Finding the pressure that gives ThBi2 (P4/nmm) a wanted density

For ThBi2 (P4/nmm), we look for the pressure that brings the density to 11.33 g/cm³, within 0.03 g/cm³. Each setting is calculated with r2SCAN, using the unnamed code. Only the following settings can be run: 0, 1, 2 and 4 GPa.

We start at 0 GPa and obtain 11.16 g/cm³. So far the result is too low. From physics we know that pressure raises the density. Following that, the next run is at 1 GPa, which gives 11.32 g/cm³. This is within the tolerance, so the search stops here.